We now ask which of 10 crystals that contain lanthanum has a density of 7.04 g/cm³, within 0.20 g/cm³. The density is calculated with r2SCAN in VASP 6.6.1, one candidate at a time.

Below, the candidates are listed with their mean atomic mass, which we know beforehand.

```
candidate     structure  mean atomic mass (u)
LaNiBN           P4/nmm                    56
CaLaScO4           I4mm                    41
LaMgAlO4           Aem2                    36
LaLuTaNbO8           P2                    60
LaLuSi2O7            C2                    44
LaLuO3           P2_1/m                    72
LaLu5ScAlO12         Cm                    64
LaZnNi4           P-6m2                    73
LaTaPb2O6          C2/m                    83
La2PN            P4/nmm                    81
```

Earlier results for crystals that contain lanthanum show that those with a higher mean atomic mass mostly have a higher density. We use this to guide the choice of candidates. The first candidate is LaLuO3, and its density comes out as 8.41 g/cm³. This is too high, so we turn to a crystal with a lower mean atomic mass: LaLuTaNbO8, whose mean atomic mass is 60 u. It gives 7.70 g/cm³. The last two results give a linear estimate. The target should lie at a mean atomic mass of about 49 u. Among those left, LaLuSi2O7 is closest at 44 u. It yields 5.40 g/cm³. A linear estimate gives a mean atomic mass of about 55 u. Among the remaining candidates, LaNiBN comes closest at 56 u. It gives 7.13 g/cm³. This is close enough to the target, so we have found the crystal in question.